Task: find which of 9 crystals that contain tellurium has a minimum direct gap of 1.38 eV, within 0.05 eV. The minimum direct gap is calculated for one candidate at a time with PBE+D3(BJ) in the unnamed code.

From earlier calculations, the candidates have the following values of volume per atom:

```
candidate	structure	volume per atom (Å³)
Bi3SbTe3Se3	R3m	30.230
WMoTe2S2	P3m1	20.355
BiSbTe2Se	R3m	30.635
Sb2TeSeS	P2/m	27.099
InTe	P6_3/mmc	35.428
Sb2Te2S	R3m	28.478
In8Te2Se3S3	P3m1	29.435
MgCd5Te6	P3m1	34.356
Al6TeSe2S3	Cm	23.928
```

In earlier results on crystals that contain tellurium, volumes per atom and minimum direct gaps mostly move in opposite directions, a larger volume per atom going with a smaller minimum direct gap. The search relies on this. Run 1: MgCd5Te6, giving 0.93 eV. Since the value is too low, the next candidate is Bi3SbTe3Se3, whose volume per atom is smaller (30.230 Å³). Result: 0.17 eV. For Bi3SbTe3Se3, the result moved the wrong way despite its volume per atom, so the rule of thumb is not exact. The search goes on. To raise the result, WMoTe2S2 is tried, with a smaller volume per atom of 20.355 Å³. It gives 1.36 eV. This is the crystal being looked for. The search ends after three runs.